A target formation energy among crystals that contain indium

Which of 12 crystals that contain indium has a formation energy of −0.18 eV/atom, within 0.04 eV/atom? We calculate formation energy for one candidate at a time, at the PBE level with Quantum ESPRESSO 7.5.

For each candidate, the mean nearest-neighbour distance from earlier calculations is shown below.

<table>
<tr><th>candidate</th><th>structure</th><th>mean nearest-neighbour distance (Å)</th></tr>
<tr><td>In5Sn7</td><td>I4mm</td><td>3.1149</td></tr>
<tr><td>In7Cu4Sn</td><td>P-43m</td><td>2.7582</td></tr>
<tr><td>InCuSe2</td><td>P3m1</td><td>2.4979</td></tr>
<tr><td>In3Ni2</td><td>P-3m1</td><td>2.6562</td></tr>
<tr><td>Zn3In2</td><td>R-3m</td><td>2.7253</td></tr>
<tr><td>ScAl2InN4</td><td>I-4</td><td>1.9730</td></tr>
<tr><td>In2O3</td><td>C2/m</td><td>2.1025</td></tr>
<tr><td>AlGa2InAs2N2</td><td>P3m1</td><td>2.1759</td></tr>
<tr><td>ZnIn4SiN6</td><td>Cm</td><td>1.9563</td></tr>
<tr><td>InCoAgPd3</td><td>P3m1</td><td>2.6923</td></tr>
<tr><td>Sc2GaInN4</td><td>Cmmm</td><td>2.2070</td></tr>
<tr><td>In2CuAgSe2S2</td><td>C2</td><td>2.4395</td></tr>
</table>

Within crystals that contain indium, previous results link a larger mean nearest-neighbour distance mostly to a higher formation energy. The next candidate is chosen with this in mind. We begin with In7Cu4Sn, obtaining −0.01 eV/atom. A smaller mean nearest-neighbour distance is needed, and InCoAgPd3 (2.6923 Å) is calculated next, returning −0.11 eV/atom. Next is In3Ni2, whose mean nearest-neighbour distance of 2.6562 Å is smaller. Its result is −0.16 eV/atom. This crystal is the one sought, and the search ends after three runs.